To find a crystal with an effective electron mass of 0.17 mₑ (tolerance 0.01 mₑ) among 9 crystals of space group P3m1 that contain sulfur, we calculated candidates individually with TASK in GPAW. Prior to these calculations, all structures were relaxed with PBEsol.

Below, the candidates are listed together with their minimum direct gap, taken from earlier calculations.

```
candidate,minimum direct gap (eV)
Cd6SeS5,2.2
NaLiS2,2.1
ZnHgS2,1.7
MgZn2S3,4.1
MgCdSeS,3.3
Cd4TeSe2S,1.4
Pb2SeS,2.2
Zn2Cd2SeS3,2.7
Cd2Hg2SeS3,0.9
```

The choice of the next candidate was based on earlier results for crystals of space group P3m1 that contain sulfur, in which a larger minimum direct gap mostly accompanies a larger effective electron mass. Starting with MgCdSeS, we obtain an effective electron mass of 0.25 mₑ. With the value above the target, we turned to Zn2Cd2SeS3, whose minimum direct gap is smaller at 2.7 eV, giving 0.22 mₑ. From the last two results, a straight line meets the target at a minimum direct gap of roughly 1.7 eV. Among those left, ZnHgS2 is nearest with 1.7 eV, and its result is 0.17 mₑ. No other candidates were needed, because this crystal meets the target of 0.17 mₑ within the tolerance.